The strain along [110] under uniaxial stress is varied until the volume per atom of B2TeS2 (I4_1md) lies within 0.02 Å³ of 16.65 Å³. The volume per atom is obtained with PET-MAD-S 1.6 in UPET 0.3.1. Only the settings -3.6, -2.4, -1.2 and 0 % are available for calculation.

A first calculation at 0 % gives 17.02 Å³. The search has so far given a value that is too high. We used the fact that stretching a crystal usually gives it more volume to choose the next setting. That setting is -1.2 %. The result is 16.90 Å³.

A linear estimate gives about -3.7 %. The nearest setting that can be used is -3.6 %. It gives 16.65 Å³. The target is met within the tolerance. The search ends with this run.